Screening crystals that contain nickel by maximum zone-centre phonon frequency without LO shift

Target: a maximum zone-centre phonon frequency without LO shift of 375 cm⁻¹, within 10 cm⁻¹, among 16 crystals that contain nickel. Candidates were calculated one by one with r2SCAN in VASP.

From earlier calculations, the candidates have the following mean nearest-neighbour distances:

```
candidate              mean nearest-neighbour distance (Å)
LuNi2Si2 (I4/mmm)                                   2.4171
NiPd (CsCl type)                                    2.5635
Lu3YNi4Sb4 (P-43m)                                  2.7032
Al2Ni (CdI2 type)                                   2.4564
FeNi (P4/mmm)                                       2.5071
NiSe (P4_2/mmc)                                     2.3132
NiCuPdSn (Pmmm)                                     2.6679
In2Ni (antifluorite)                                2.6715
AlNi (C2/m)                                         2.4390
NiSe (NiAs type)                                    2.4851
InNiSb (half-Heusler)                               2.6946
NiPtSi (half-Heusler)                               2.4100
NiAuSn (I4/mmm)                                     2.6804
Ba2NiMoO6 (Fm-3m)                                   2.1307
SrNi2As2 (I4/mmm)                                   2.5329
InNiBi (half-Heusler)                               2.7645
```

Going by earlier results for crystals that contain nickel, candidates with a larger mean nearest-neighbour distance should mostly have a lower maximum zone-centre phonon frequency without LO shift, so the choice is made on that basis.

First up is SrNi2As2: its maximum zone-centre phonon frequency without LO shift comes out at 237 cm⁻¹. Since the value falls short, we chose NiPtSi, with a smaller mean nearest-neighbour distance of 2.4100 Å, and obtained 370 cm⁻¹. This crystal matches the target of 375 cm⁻¹, and the search stops.